**The lattice parameter c of MgZnCd2Te4 (I-4) as a function of share of Te replaced by Se**

The task is to find the share of Te replaced by Se that brings the lattice parameter c of MgZnCd2Te4 (I-4) to 11.8530 Å within 0.0400 Å. To this end, calculations were performed with PBEsol in VASP. The available settings are limited to 0, 25, 50, 75 and 100 %, and calculations at intermediate values are not possible.

The initial run was made at 75 % and produced 12.0630 Å. The result lies above the target. Since one run alone does not indicate the direction of change, a further calculation was performed at 25 %. It gave 12.5121 Å. A linear estimate from the last two results places the target at about 98 %. The run was made at 100 %, the closest setting available, and yielded 11.8609 Å. The search is therefore complete, having required three runs in total.

The runs described above are listed below in the order in which they were carried out.

```
share replaced (%),c (Å)
75,12.0630
25,12.5121
100,11.8609
```